### Determination of the biaxial strain in the (0001) plane at which GaInSe2 (P-6m2) attains a specified volume per atom

The aim is a volume per atom of 26.37 Å³ (tolerance 0.06 Å³) for GaInSe2 (P-6m2), to be reached by adjusting the biaxial strain in the (0001) plane. All runs are carried out with VASP at the r2SCAN+D3(BJ) level. The available settings are restricted to -1.6, -0.8, 0, +0.8 and +1.6 %.

The first run, at 0 %, gives 27.01 Å³.

A value that is too high has been obtained up to this point. Given that stretching a crystal usually gives it more volume, the next run is made at -1.6 %. The result is 26.37 Å³. With this result inside the tolerance, the search is complete after two runs.